Searching crystals with the spinel structure for a target Young's modulus

The task is to find which of 8 crystals with the spinel structure has a Young's modulus of 145.14 GPa, within 10.00 GPa. The Young's modulus is computed with PBEsol in SIESTA, one candidate at a time. The mean nearest-neighbour distances of the candidates, known from earlier calculations, are as follows:

\begin{tabular}{lr}
\hline
candidate & mean nearest-neighbour distance (Å) \\
\hline
Hf2SiN4 & 1.931 \\
Y2ZnS4 & 2.469 \\
Ge2SiN4 & 1.866 \\
Lu2ZnS4 & 2.462 \\
ZnIn2O4 & 2.076 \\
Ag2WO4 & 1.981 \\
In2CdO4 & 2.203 \\
Sc2CdO4 & 2.123 \\
\hline
\end{tabular}

Among crystals with the spinel structure, a larger mean nearest-neighbour distance has mostly gone with a lower Young's modulus in earlier results, and this guides which candidate to try next. We start with Hf2SiN4. It gives 369.90 GPa. To bring the value down toward the target, we try a larger mean nearest-neighbour distance. In2CdO4, at 2.203 Å, gives 114.17 GPa. The last two results, joined by a straight line, indicate a mean nearest-neighbour distance of about 2.170 Å. The next candidate is therefore Sc2CdO4, whose mean nearest-neighbour distance of 2.123 Å is closest, and the calculation gives 152.89 GPa. That result is within the tolerance, so this crystal is the one sought.